Using PBE in the unnamed plane-wave code, we calculate the effective hole mass of 13 crystals of space group Cm that contain nitrogen one by one until one reaches 0.75 mₑ within 0.04 mₑ. The band gap of each candidate is known from earlier calculations:

```
candidate    band gap (eV)
YSc2Al3N6            1.035
Sc3GaInN5            1.491
YGaIn2N4             0.422
Al2Ga3In3N8          0.770
Sc3AlGa2N6           2.430
Si3Ge2SnN8           1.733
GaAl3N4              3.338
ScGa3In2N6           0.997
Sc2AlInN4            1.328
ScAlIn4N6            0.721
Sc3GaB2N6            2.367
ScAl3Ga2N6           2.881
AlGa2In3N6           0.586
```

The choice is guided by earlier results for crystals of space group Cm that contain nitrogen: there, a larger band gap mostly means a larger effective hole mass. We start with Al2Ga3In3N8. Its effective hole mass comes out as 0.40 mₑ. Below target. The next candidate, Sc3GaInN5, has a larger band gap of 1.491 eV and gives 0.47 mₑ. Too low. We move to a larger band gap and take Sc3GaB2N6 (2.367 eV), which gives 1.29 mₑ. The last two results, joined by a straight line, point to a band gap near 1.790 eV. Among those left, Si3Ge2SnN8 at 1.733 eV is closest, and it gives 0.77 mₑ. This is the crystal that was looked for, and the search ends.